### Search for a target formation energy among crystals that contain molybdenum

Which of 12 crystals that contain molybdenum has a formation energy of -0.68 eV/atom, within 0.03 eV/atom? The formation energy is calculated with PET-OMAD-S in UPET, one candidate at a time.

The mean nearest-neighbour distance of each candidate, known from earlier calculations, is listed below.

| candidate | structure | mean nearest-neighbour distance (Å) |
|---|---|---|
| W3Mo2 | C2/m | 2.72 |
| Ti2Mo3 | C2/m | 2.67 |
| TaW2MoP4 | Cm | 2.45 |
| ZrTaWMoSi8 | P2 | 2.55 |
| Hf4Ta5MoSi6 | P3 | 2.62 |
| Mo3Si5Ge | Cm | 2.59 |
| WMo2 | Cmmm | 2.72 |
| ZrTi2Mo2N5 | C2/m | 2.07 |
| TiNbMoSi6 | P2 | 2.53 |
| WMo5N6 | P-3m1 | 2.16 |
| ZrWMo | Imma | 2.82 |
| Ti3MoSi2Ge2 | Pmm2 | 2.63 |

Among crystals that contain molybdenum, a larger mean nearest-neighbour distance has mostly gone with a higher formation energy in earlier results, and the search uses this as a guide.

Starting with Ti3MoSi2Ge2, the result is -0.46 eV/atom.

The result exceeds the target. The next candidate therefore has a smaller mean nearest-neighbour distance: TiNbMoSi6 (2.53 Å), which gives -0.63 eV/atom.

This lies above the target. With its smaller mean nearest-neighbour distance of 2.45 Å, TaW2MoP4 is calculated next and gives -0.69 eV/atom.

The crystal matches the target value -0.68 eV/atom within the tolerance, which ends the search.